**Adjusting the biaxial strain in the (11-20) plane to obtain a given static permittivity in KNbO3 (R3m)**

I looked for the biaxial strain in the (11-20) plane at which the static permittivity of KNbO3 (R3m) reaches 33, within 1, by calculating it with r2SCAN+D3(BJ) in the unnamed code. Only -1, 0, +1 and +2 % can be used as settings.

I started at 0 %, which gives 39. The value is too high. Since one run alone does not indicate the direction, I tried +1 % next and obtained 33. This is within the tolerance of the target, so I stopped the search here.